# Which biaxial strain in the (0001) plane yields the wanted Fermi velocity in LaHg2 (P6/mmm)

The goal is the biaxial strain in the (0001) plane at which LaHg2 (P6/mmm) has a Fermi velocity of 4.49 ×10⁵ m/s, to within 0.02 ×10⁵ m/s. Each run uses r2SCAN in the unnamed plane-wave code. The choice of setting is limited to -3, -2, -1 and 0 %.

At 0 %, the result is 5.00 ×10⁵ m/s. The result is too high, and the first run sat at the edge of the range. So only one direction is left. Running -1 % gives 4.73 ×10⁵ m/s.

A linear estimate from the last two points gives about -1.9 %. We run the closest available setting, -2 %, and get 4.54 ×10⁵ m/s. The value is still short of the target, though moving the right way. The next run, at -3 %, gives 4.49 ×10⁵ m/s. That is within the tolerance, so no further run is needed. Total: four runs.